### Target in-plane stress for WO3 (ReO3 type): scan of biaxial strain in the (001) plane

Calculations with r2SCAN in VASP determine the biaxial strain in the (001) plane that brings the in-plane stress of WO3 (ReO3 type) to -7.627 GPa within 0.700 GPa. Of all settings, only -1, -0.5, +0.5 and +1 % can be used for runs.

At +0.5 %: 3.428 GPa. Current value: too high. Because more stretching needs more tensile stress, the search moves to -0.5 % and obtains -3.636 GPa. The last two runs, joined by a straight line, put the target near -1.06 %. At -1 %, the closest setting available: -7.497 GPa. The search is complete after three runs, as this result lies within tolerance.